# Screening platinum-doped crystals for a chosen change in volume per atom

I searched 9 platinum-doped crystals for one with a change in volume per atom of 1.9 %, allowing 0.1 % either way. The change in volume per atom of each candidate came from a separate PBE calculation in VASP 6.6.1. Earlier calculations give the distance to the site's neighbours for every candidate, listed here:

<table>
<tr><th>candidate</th><th>crystal structure</th><th>defect</th><th>mean distance to neighbours (Å)</th></tr>
<tr><td>Li2HfWO6</td><td>R3</td><td>Pt-doped, cell of 40 atoms</td><td>2.18</td></tr>
<tr><td>LaRu2</td><td>cubic Laves</td><td>Pt-doped, cell of 24 atoms</td><td>2.78</td></tr>
<tr><td>SrCo2As2</td><td>I4/mmm</td><td>Pt-doped, cell of 25 atoms</td><td>2.50</td></tr>
<tr><td>Hf2CuSb3</td><td>P-4m2</td><td>Pt-doped, cell of 24 atoms</td><td>2.88</td></tr>
<tr><td>Al4CuRh</td><td>I422</td><td>Pt-doped, cell of 24 atoms</td><td>2.61</td></tr>
<tr><td>LaRu2Si2</td><td>I4/mmm</td><td>Pt-doped, cell of 25 atoms</td><td>2.46</td></tr>
<tr><td>NiPdSi</td><td>P-62m</td><td>Pt-doped, cell of 27 atoms</td><td>2.42</td></tr>
<tr><td>CoNiSi4</td><td>Pmmn</td><td>Pt-doped, cell of 24 atoms</td><td>2.48</td></tr>
<tr><td>Mn2BiSbO6</td><td>R3</td><td>Pt-doped, cell of 30 atoms</td><td>2.06</td></tr>
</table>

The choice is guided by earlier results for platinum-doped crystals: in those, a larger distance to the site's neighbours mostly came with a smaller change in volume per atom.

The search begins with Pt-doped Al4CuRh. Its change in volume per atom is 0.5 %.

Too low, so the next choice is a crystal whose distance to the site's neighbours is smaller. That is Pt-doped NiPdSi, at 2.42 Å, and it comes out at 1.9 %.

This is close enough to the target of 1.9 %, so the search ends here, after two runs.